Finding the number of layers at which InS (R-3m) reaches a target ionisation energy

Here the task is to tune the number of layers until the ionisation energy of InS (R-3m) is 6.336 eV, within 0.020 eV. The runs are done with r2SCAN+D3(BJ) in the unnamed plane-wave code. In this exercise, calculations are limited to 1, 2, 3 and 4 layers.

At 3 layers, the first calculation gives 6.197 eV.

The result is too low, but a single run cannot tell us which way to move. A second run at 2 layers gives 6.331 eV. That meets the target of 6.336 eV within the tolerance, and the search ends.